This section looks for the biaxial strain in the (100) plane that brings the minimum direct gap of MgZnCl4 (C2/m) to 4.21 eV within 0.03 eV. Each run is a PBE+D3(BJ) calculation in VASP. Runs can only be done at the following settings: 0, +1.2, +2.4 and +3.6 %.

At 0 %, our first calculation gives 4.54 eV. The first run, at the outermost setting, gave a value that is too high. With that, the search can only move in one direction. Next comes +1.2 %, with a result of 4.37 eV.

A straight line through the last two runs reaches the target at about +2.3 %. The nearest setting available is +2.4 %, which gives 4.20 eV. This value is close enough to the target, and we stop after three runs.